**Target density in crystals of three elements**

Among 8 crystals of three elements, one with a density of 5.1 g/cm³, within 0.3 g/cm³, is sought. The density is obtained with PET-OMat-S in UPET 0.3.1, one candidate per run. The following table gives the known mean atomic mass of each candidate.

```
candidate     structure  mean atomic mass (u)
InAlSb2           I-42d                    96
TaAl2Pt          Pmc2_1                   107
In2BP3            I-4m2                    56
Ni4SiGe          Pmc2_1                    56
NdIrGe3            I4mm                   111
Ga2SbAs             R3m                    84
LaCuPt4            Cmmm                   164
MnAuSn     half-Heusler                   124
```

To steer the search, the trend from earlier results for crystals of three elements is used. Where the mean atomic mass is higher, the density is mostly higher as well.

The search starts with LaCuPt4, which gives 14.8 g/cm³. The value exceeds the target, so the search moves to a lower mean atomic mass. In2BP3, at 56 u, gives 4.5 g/cm³. The result is too low, so the next candidate has a higher mean atomic mass: InAlSb2, at 96 u. It gives 4.8 g/cm³. This crystal meets the target, which ends the search.